For MgAl2O4 (spinel), we are looking for the share of Al replaced by Ga that gives a volume per atom of 9.57 Å³ within 0.05 Å³. Each run is an LDA calculation in SIESTA 5.4.2. Only 0, 25, 50, 75 and 100 % are open to us as settings for the runs.

We started at 50 % and got 9.84 Å³. That is too high, and one run doesn't tell us which way to go, so we tried 100 % next. It gives 10.33 Å³.

Drawing a straight line through the last two results puts the target near 22 %. We ran the closest available setting, 25 %, and got 9.58 Å³. With 9.58 Å³ at 25 %, the target of 9.57 Å³ is met, and we stop there after three runs.